**Films with (110) faces that contain gold screened for a wanted surface energy**

Among 13 films with (110) faces that contain gold, we looked for a surface energy of 1.10 J/m², within 0.03 J/m². The surface energy was computed with PBE in VASP for one candidate at a time. The candidates and their mean nearest-neighbour distance, taken from earlier calculations, are given below.

| candidate | crystal structure | film | mean nearest-neighbour distance (Å) |
|---|---|---|---|
| NiAu(110) | P4/mmm | 8.3 Å | 2.62 |
| Au(110) | bcc | 4.7 Å | 2.86 |
| LaMgAlAu(110) | F-43m | 10.2 Å | 2.94 |
| ScAuGe(110) | half-Heusler | 4.4 Å | 2.66 |
| Al2Au(110) | antifluorite | 6.4 Å | 2.62 |
| LuInAu2(110) | Heusler | 7.4 Å | 2.98 |
| YAu(110) | CsCl type | 7.6 Å | 3.04 |
| InAu(110) | P4/mmm | 13.4 Å | 2.98 |
| LuAuSn(110) | half-Heusler | 9.4 Å | 2.85 |
| CdAuSb(110) | half-Heusler | 9.4 Å | 2.83 |
| CuAu(110) | P4/mmm | 8.1 Å | 2.71 |
| TiCoAuMo(110) | P4mm | 4.5 Å | 2.48 |
| Mn2NiAu(110) | P4/mmm | 4.2 Å | 2.51 |

Earlier results for films with (110) faces that contain gold show that those with a larger mean nearest-neighbour distance mostly have a lower surface energy. We used this to guide the choice.

The first candidate is CdAuSb(110). Its surface energy is 0.44 J/m². To raise the result, we chose Mn2NiAu(110), whose mean nearest-neighbour distance is smaller (2.51 Å). This gives 1.30 J/m². The result exceeds the target. NiAu(110), with its larger mean nearest-neighbour distance of 2.62 Å, gives 1.30 J/m². To lower the result, we chose CuAu(110), whose mean nearest-neighbour distance is larger (2.71 Å). This gives 1.11 J/m². This is the crystal that was sought.